Which of 12 films that contain zirconium has a surface energy of 2.066 J/m², within 0.040 J/m²? Runs with r2SCAN+D3(BJ) in the unnamed plane-wave code test one candidate at a time. Known values of mean nearest-neighbour distance from earlier calculations are given in the table for each candidate.

| candidate | crystal structure | film | mean nearest-neighbour distance (Å) |
|---|---|---|---|
| ScZrTaO6(100) | P4_2nm | 7.2 Å | 1.96 |
| ZrSO(100) | P4/nmm | 14.4 Å | 2.32 |
| Zr3O2(10-11) | R-3c | 9.2 Å | 2.18 |
| Zr4AgAu(110) | P4/mmm | 9.2 Å | 2.92 |
| LiZrTa(10-10) | P6_3/mmc | 16.5 Å | 2.64 |
| ZrHfO4(100) | Pmmn | 8.9 Å | 2.05 |
| ZrAl3(100) | I4/mmm | 10.0 Å | 2.81 |
| Zr2SiGe(100) | Pmn2_1 | 5.7 Å | 2.59 |
| ZrTiSi2(010) | Pmn2_1 | 20.1 Å | 2.51 |
| ZrO2(101) | P4_2/nmc | 11.8 Å | 2.07 |
| ZrTiO4(100) | Pmma | 9.7 Å | 1.94 |
| Zr3Si(100) | P4_2/n | 10.9 Å | 2.74 |

Guide for the search: in earlier results for films that contain zirconium, the surface energy is mostly higher where the mean nearest-neighbour distance is larger.

Start with Zr2SiGe(100). The run gives 1.980 J/m².

The last result is too low, so the search moves to a larger mean nearest-neighbour distance. LiZrTa(10-10) (2.64 Å) gives 1.589 J/m².

The result of LiZrTa(10-10) contradicts the rule of thumb. It lies further from the target. The mean nearest-neighbour distance is not the only factor. The search goes on. Because the last result is too low, the search moves to a crystal with a larger mean nearest-neighbour distance, namely Zr4AgAu(110) (2.92 Å). The result is 2.137 J/m².

A straight line through the last two results puts the target at a mean nearest-neighbour distance of about 2.88 Å. Closest among those left is ZrAl3(100) (2.81 Å), which gives 2.078 J/m².

This crystal meets the target. The search is complete.